We want to find the share of In replaced by Ga at which the lattice parameter c of AlIn2As3 (Pm) reaches 10.2683 Å, within 0.0300 Å. To answer this, we run calculations with PET-OMat-S in UPET. For this question, the available settings are 0, 25, 50, 75 and 100 %, and we cannot compute any values in between.

The search starts at 75 %, where the result is 10.0817 Å. We are below the target but cannot yet tell which way to go, so we run at 25 % as well. This gives 10.3372 Å. A straight line through the last two runs reaches the target at about 38 %. The nearest available setting is 50 %, which gives 10.1935 Å. Settings 25 % and 50 % sit next to each other, and their results enclose 10.2683 Å. Neither one is close enough, so the search ends without a match. The nearest result comes from 25 % (10.3372 Å). Interpolating linearly between them gives about 37 %.

The following table summarises each run of this search in the order it takes place.

```
share replaced (%)	c (Å)
75	10.0817
25	10.3372
50	10.1935
```